# Finding the thickness of a film with (010) faces that gives WSiGe (Cmmm) the wanted work function

At which thickness of a film with (010) faces does the work function of WSiGe (Cmmm) come to 4.467 eV, within 0.007 eV? Calculations with PBE in VASP answer this. Keep in mind that calculations are possible at 4, 8.1, 12.1 and 16.2 Å only.

At 16.2 Å, the first run gives 4.319 eV. Since the starting setting was an extreme one and its result came out too low, the search can only move in one direction. Trying 8.1 Å gives 4.372 eV. Continuing in the same direction, a run at 4 Å yields 4.468 eV. This result lies within the tolerance, and the search ends here.